At what pressure does the density of Ga6In2Te3Se5 (P3m1) come to 5.575 g/cm³ within 0.020 g/cm³? I determined this with SevenNet-l3i5+D3(BJ) calculations in SevenNet. The available runs cover 0, 0.5, 1 and 2 GPa and nothing in between.

At 1 GPa the result is 5.441 g/cm³. With the value too low, I used what is known from physics: pressure raises the density. That pointed me to 2 GPa, and the run gave 5.585 g/cm³.

That is close enough, so no further runs were needed. By interpolation between runs, the value would be exactly 5.575 g/cm³ at about 1.931 GPa.